At which biaxial strain in the (001) plane does the mean nearest-neighbour distance of Mg5ZnO6 (C2/m) reach 2.1045 Å, within 0.0030 Å? We answer this with PBE calculations in VASP. Runs are only possible at the following settings: -2, -1, 0, +1 and +2 %.

The search begins at 0 %, with a result of 2.1211 Å. So far the value is too high. Since stretching a crystal usually moves its atoms apart, the next run moves to the side that this points to, with -2 %, and gives 2.0858 Å.

A linear estimate through the two most recent results points to about -0.9 %. At -1 %, the nearest setting available, we get 2.1045 Å. Since this lies within the tolerance, no further runs are needed.

All runs mentioned above appear in the table below, arranged in the order in which they were performed.

\begin{tabular}{lr}
\hline
strain (\%) & mean nearest-neighbour distance (Å) \\
\hline
0 & 2.1211 \\
-2 & 2.0858 \\
-1 & 2.1045 \\
\hline
\end{tabular}